Selection of a crystal from crystals of space group P6_3/mmc by its maximum lasting d-shell moment

Among 11 crystals of space group P6_3/mmc, a crystal with a maximum lasting d-shell moment of 3.148 μB, within 0.100 μB, is sought. Calculations with PBEsol+DMFT in w2dynamics 1.1.5 on the bands of Quantum ESPRESSO 7.5 are carried out for one candidate after another. Prior to these calculations, all structures were relaxed with r2SCAN. The DMFT results are for the paramagnetic state at 600 K. For each candidate, the maximum instantaneous d-shell moment had already been calculated. These values are collected in the table below.

| candidate | max. instantaneous moment of a d shell (μB) |
|---|---|
| YNbN2 | 1.6 |
| IrRu3 | 1.6 |
| Ti3AlN2 | 1.5 |
| Nb2Al3Ni | 1.7 |
| Ti2InN | 1.6 |
| MgVN2 | 1.7 |
| Mn3Ge | 3.4 |
| Rh | 1.3 |
| TaPd3 | 0.8 |
| Ti3AlC2 | 1.5 |
| MnCoGe | 3.4 |

For crystals of space group P6_3/mmc, earlier results indicate that the maximum instantaneous d-shell moment and the maximum lasting d-shell moment mostly rise together. Candidates were therefore chosen on this basis.

Ti2InN is calculated first. A maximum lasting d-shell moment of 0.135 μB is obtained. A crystal with a larger maximum instantaneous d-shell moment is required, as the last value is too low. Mn3Ge, whose maximum instantaneous d-shell moment is 3.4 μB, yields 3.104 μB. The target of 3.148 μB is matched within the tolerance by this crystal, and the search was closed after two runs.